For CaLi2SiO4 (P3_121), we want the strain along [0001] under uniaxial stress that gives a volume per atom of 10.881 Å³ within 0.010 Å³. Calculations with PET-OMat-S in UPET settle this. The set of possible settings is limited to -1.2, 0, +1.2 and +2.4 %.

Our first run is at 0 %. It yields 10.950 Å³. So far the result is too high, and stretching a crystal usually gives it more volume. That points to -1.2 % as the next setting. It gives 10.887 Å³. That is within the tolerance, which ends the search after two runs.